Among 10 crystals of three elements, the search looks for an estimated Vickers hardness of 5.44 GPa, within 0.50 GPa. Each candidate receives its own calculation with MACE-MPA-0 in MACE 0.3.16. Earlier calculations give the mean nearest-neighbour distance of each candidate, as the following table lists.

```
candidate  structure  mean nearest-neighbour distance (Å)
Si3Ge3Sn2         Cm                                 2.45
In3SbP2        I-4m2                                 2.65
Al3AsP2         Imm2                                 2.39
Ga3AlN4         P3m1                                 1.94
Al8As7P           Cm                                 2.45
In7As6P          R3m                                 2.66
Al3InN4        P-43m                                 1.95
In5P4N           R3m                                 2.46
Si5CN8          R-3m                                 1.81
Si5Ge4C         Imm2                                 2.22
```

Earlier results for crystals of three elements show that those with a larger mean nearest-neighbour distance mostly have a lower estimated Vickers hardness. This guides the choice of candidates.

1. Al3AsP2 comes first and gives 6.40 GPa.
2. The result exceeds the target. The search moves to a larger mean nearest-neighbour distance and takes Al8As7P (2.45 Å), which gives 5.47 GPa.

This crystal meets the target of 5.44 GPa, so no further candidate follows.